Dependence of the volume per atom of InCuO2 (R-3m) on the biaxial strain in the (11-20) plane

For InCuO2 (R-3m), the biaxial strain in the (11-20) plane is varied until the calculated volume per atom equals 14.00 Å³ within 0.02 Å³. All runs use SevenNet-l3i5 in SevenNet 0.13.0. Calculations are available only at the settings -1.6, -0.8, 0, +0.8 and +1.6 %.

At 0 %, the first calculation yields 14.19 Å³.

It is established that stretching a crystal usually gives it more volume. Since the value so far is too high, the search moved to −1.6 %, where the calculation gave 13.99 Å³.

That result is within the tolerance, and the search is complete after two runs.